**Search over pressure for a target density of FePt (P4/mmm)**

Calculations with MEAM in LAMMPS were used to find at which pressure the density of FePt (P4/mmm) came to 15.97 g/cm³, within 0.02 g/cm³. The settings open to the runs were limited to 0, 1.5, 3 and 6 GPa.

The first run, at 3 GPa, gave 16.08 g/cm³. The value so far was too high. Since pressure raises the density, the next run used 1.5 GPa, which gave 15.96 g/cm³.

That value was close enough to 15.97 g/cm³, and the search stopped there, having taken two runs. Between the runs, interpolation gave about 1.62 GPa as the setting for exactly 15.97 g/cm³.